Screening films with (100) faces that contain molybdenum for a target surface energy

Among 12 films with (100) faces that contain molybdenum, one with a surface energy of 3.2 J/m² ± 0.1 J/m² is sought. Each candidate is calculated in turn, using PBEsol in the unnamed plane-wave code. The table below lists the mean nearest-neighbour distance of every candidate, taken from earlier calculations.

```
candidate        crystal structure    film  mean nearest-neighbour distance (Å)
WMo8(100)                   I4/mmm   9.4 Å                                2.625
Al3Ru4Mo(100)               I4/mmm   4.2 Å                                2.523
TaMoO4(100)                   Cmmm   6.9 Å                                1.951
HfTiMo2Si4(100)               C2/m   6.3 Å                                2.429
WMo3C4(100)                   Imm2   4.3 Å                                2.065
NbW2Mo3(100)                  C2/m   4.7 Å                                2.600
WMoSi4(100)                   C2/m   7.8 Å                                2.529
W5Mo2(100)                    Fmmm   4.7 Å                                2.543
TaWMo(100)                    I4mm   9.5 Å                                2.649
Ti2MoGe2(100)               P4/mbm  13.2 Å                                2.548
Nb2Mo3(100)                   C2/m  19.4 Å                                2.660
VMoC(100)                    I-4m2   6.2 Å                                2.008
```

Earlier results for films with (100) faces that contain molybdenum show that those with a larger mean nearest-neighbour distance mostly have a higher surface energy. This guides the choice of candidates.

Candidate 1, TaMoO4(100): surface energy 1.1 J/m². The value is too low. Ti2MoGe2(100), with a larger mean nearest-neighbour distance of 2.548 Å, comes next and gives 2.4 J/m². That is too low. Next comes a crystal with a larger mean nearest-neighbour distance: Nb2Mo3(100), at 2.660 Å. It gives 3.2 J/m². This is the crystal that was sought. The search ends.